We run VASP 6.6.1 with PBEsol on Fe3NiP4 (Pm) and change the strain along [100] under uniaxial stress until the density lands on 6.51 g/cm³, within 0.01 g/cm³. The runs are limited to -1.5, 0, +1.5 and +3 %, and nothing in between.

We start at +3 % and get 6.42 g/cm³.

Right now we are too low. Here the physics helps: stretching a crystal usually lowers its density. That points us to 0 %, which gives 6.51 g/cm³. Close enough: the result sits within the tolerance, so the search ends here.